## Tuning the shear modulus of AlMo4S8 (F-43m) through the share of Mo replaced by W

The task is to find the share of Mo replaced by W at which AlMo4S8 (F-43m) has a shear modulus of 32.8 GPa. A deviation of 0.6 GPa is allowed. Each run uses SevenNet-l3i5 in SevenNet 0.13.0. The calculations can be done only at 25, 50, 75 and 100 %.

We start at 50 %. The result is 24.3 GPa. The value is too low. To find the direction, we try 100 %. This gives 32.5 GPa. The result agrees with 32.8 GPa within the tolerance. The search ends after two runs.